Candidate by candidate, PBEsol calculations in VASP 6.6.1 test 17 hydrogen-doped crystals that contain oxygen for a substitution energy within 0.10 eV of 2.74 eV.

The following table collects the change in volume per atom of each candidate, as known from earlier calculations.

| candidate | crystal structure | defect | change in volume (%) |
|---|---|---|---|
| VPbO3 | P4mm | H-doped, cell of 30 atoms | -5.194 |
| Si3Bi2O9 | P6_3/m | H-doped, cell of 28 atoms | 0.798 |
| Mg2ZnO3 | Immm | H-doped, cell of 30 atoms | 2.258 |
| GeO2 | Pbcn | H-doped, cell of 24 atoms | 2.388 |
| OsO2 | P4_2/mnm | H-doped, cell of 24 atoms | -0.733 |
| WMoO6 | P4mm | H-doped, cell of 32 atoms | -1.000 |
| MgZnO2 | Pm | H-doped, cell of 32 atoms | 1.532 |
| Nb2O5 | Pbam | H-doped, cell of 28 atoms | -0.250 |
| Mg4ZnO5 | R-3m | H-doped, cell of 40 atoms | 1.315 |
| SiO2 | I-42d | H-doped, cell of 24 atoms | 6.014 |
| ZrO2 | P4_2/nmc | H-doped, cell of 24 atoms | -0.744 |
| BaSrNb2O6 | Fm-3m | H-doped, cell of 30 atoms | -0.078 |
| SrSiO3 | P-1 | H-doped, cell of 30 atoms | 1.806 |
| Ta2O5 | Cmmm | H-doped, cell of 28 atoms | -0.539 |
| MgCO3 | R-3c | H-doped, cell of 30 atoms | 0.530 |
| Zr3O | R-3c | H-doped, cell of 32 atoms | -0.015 |
| In2SiGeO7 | Cm | H-doped, cell of 33 atoms | 2.274 |

In earlier results for hydrogen-doped crystals that contain oxygen, candidates whose change in volume per atom is larger mostly have a substitution energy that is higher. This guides which one the search tries.

The first candidate is H-doped In2SiGeO7, and its substitution energy comes out at 4.71 eV. Since the value lies above the target, we choose H-doped WMoO6 for its smaller change in volume per atom, -1.000 %. Its result is 2.79 eV. This crystal fits the target, and the search finishes after two runs.